The question is which of 14 crystals that contain cadmium has a maximum zone-centre phonon frequency without LO shift of 566.1 cm⁻¹, within 20.0 cm⁻¹. The maximum zone-centre phonon frequency without LO shift is calculated with PBEsol in VASP, one candidate at a time. Values of the bulk modulus from earlier calculations are available for all candidates and are given in the table.

```
candidate,structure,bulk modulus (GPa)
CdHg4S5,Imm2,60
MgCdSi2P4,I-4,80
ZnCd2TeS2,P3m1,54
HgCdSe2,P-4m2,52
LiCdN,half-Heusler,98
CdPbP2,P-4m2,57
KCdSb,P4/nmm,25
BeCd2Se3,I-4m2,59
SrHf2CdO6,Fm-3m,178
NaInCd2Se4,I-42m,41
Ga2Cd3O6,R3m,134
BeCd2Se3,Cc,60
Zn3CdSe3S,R3m,64
ZnCdGe2O6,R3,156
```

Among crystals that contain cadmium, a higher bulk modulus has in earlier results mostly gone with a higher maximum zone-centre phonon frequency without LO shift, which served as a guide in choosing the next candidate.

Starting with SrHf2CdO6, the calculation gives a maximum zone-centre phonon frequency without LO shift of 895.3 cm⁻¹. Too high a value calls for a lower bulk modulus, so LiCdN, with 98 GPa, follows and gives 338.8 cm⁻¹. According to a linear estimate, the target corresponds to a bulk modulus of about 131 GPa. The candidate closest to this among those left is Ga2Cd3O6 (134 GPa), with a result of 564.4 cm⁻¹. This crystal is therefore the one that was sought, and the search ended there.